### The volume per atom of MnGe (P2_13) as a function of pressure: locating a target value

Our question concerns MnGe (P2_13): which pressure yields a volume per atom of 12.53 Å³ within 0.01 Å³? We proceed by running PBEsol calculations in the unnamed plane-wave code. Calculations are available only at 0, 0.3, 1.5 and 3 GPa, so the answer has to be one of these settings.

The first run, at 0.3 GPa, gives 12.77 Å³. At present the result is too high. We know that pressure lowers the volume per atom, and this points towards 3 GPa. That setting gives 12.52 Å³. That is close enough to 12.53 Å³, and the search stops after two runs.